Which pressure gives SiGeO4 (P321) a minimum direct gap of 4.862 eV, within 0.020 eV? Each run is an SCAN calculation in VASP 6.6.1. Only the settings 0, 3, 6 and 9 GPa are open for runs.

At 0 GPa the calculation gives 4.535 eV. First run at an extreme setting: the value is too low. All remaining settings lie on one side of it. Next is 6 GPa, with a result of 4.860 eV. That is near enough to 4.862 eV, so the search ends after two runs.